We have 9 crystals of three elements. We look for one with a formation energy of -2.49 eV/atom, within 0.10 eV/atom. Each candidate is calculated separately with WC, using SIESTA. From earlier calculations, each candidate has a known mean nearest-neighbour distance. The table gives them.

| candidate | mean nearest-neighbour distance (Å) |
|---|---|
| Ti2Ta3C5 (C2/m) | 2.18 |
| MgAuF3 (cubic perovskite) | 2.13 |
| GaSb2P3 (P-6m2) | 2.63 |
| ReMoO6 (Pmm2) | 1.86 |
| AlGaO3 (C2/m) | 1.82 |
| GaInSb2 (P-4m2) | 2.72 |
| ScInO3 (R-3c) | 2.07 |
| HfNb3O8 (C222) | 2.01 |
| NbMnSi (P-62m) | 2.45 |

What do earlier results tell us? For crystals of three elements, the formation energy is mostly higher when the mean nearest-neighbour distance is larger. We pick candidates with this in mind.

We start with MgAuF3. The result is -2.19 eV/atom. We are too high. A crystal with a smaller mean nearest-neighbour distance should help. ScInO3 has 2.07 Å and gives -2.57 eV/atom. This crystal meets the target of -2.49 eV/atom. We stop after two runs.